### Which pressure gives Ca2N (R-3m) the wanted volume per atom?

For Ca2N (R-3m), the task is to find the pressure at which the volume per atom comes to 22.11 Å³, give or take 0.09 Å³. The runs were done with MACE-MPA-0 in MACE. One thing to be aware of is that the setting cannot be varied freely. Runs are possible at 0, 1, 2 and 3 GPa and at no other values.

At 0 GPa, the starting point, the result is 23.49 Å³. The current result is too high, and pressure lowers the volume per atom. Putting those two together, the next setting to try was 2 GPa. It gave 22.07 Å³. That is within the tolerance, so the search stops here. An interpolation between the runs puts exactly 22.11 Å³ at about 1.94 GPa.